I searched for the strain along [100] under uniaxial stress at which the calculated maximum zone-centre phonon frequency without LO shift of RbLiSe (P4/nmm) equals 373.7 cm⁻¹ within 0.6 cm⁻¹. All runs used rev-vdW-DF2 in CP2K 2026.2. I could run the calculations only at the following settings: -2.4, -1.2, 0, +1.2 and +2.4 %.

The first run, at 0 %, gave 369.8 cm⁻¹.

The result lay below the target, and with only one run the direction was unclear. A run at -2.4 % gave 373.6 cm⁻¹.

The result meets the target of 373.7 cm⁻¹ within the tolerance, which ended the search after two runs.